Calculations with PBEsol in Quantum ESPRESSO 7.5 were used to determine the strain along [001] under uniaxial stress at which SnO2 (rutile) attains a minimum direct gap of 0.991 eV, within 0.007 eV. Within this study, runs can be made at -1, -0.5, 0, +0.5 and +1 % and at no other setting.

The first run, at 0 %, gives 0.917 eV. A second run at +0.5 %, made because the first value was too low and the direction not yet known, yields 0.882 eV. At -1 %, the setting closest to the linear estimate of -1.06 %, the result is 0.987 eV. Since this result is within the tolerance, no further runs were needed. In total, the search took three runs.